At which biaxial strain in the (001) plane does the in-plane stress of NiSb2 (Pnnm) reach −1.859 GPa, within 0.300 GPa? MACE-MPA-0 calculations in MACE 0.3.16 answer this. Only -2.4, -1.2, +1.2 and +2.4 % are available as settings for the runs.

The run at +1.2 % comes first and returns 1.532 GPa.

The value so far is too high. Since more stretching needs more tensile stress, the next setting is −1.2 %, which gives −1.964 GPa.

That meets the target −1.859 GPa within the tolerance. Search complete after two runs.

Between the runs, interpolation gives about −1.13 % for a value of exactly −1.859 GPa.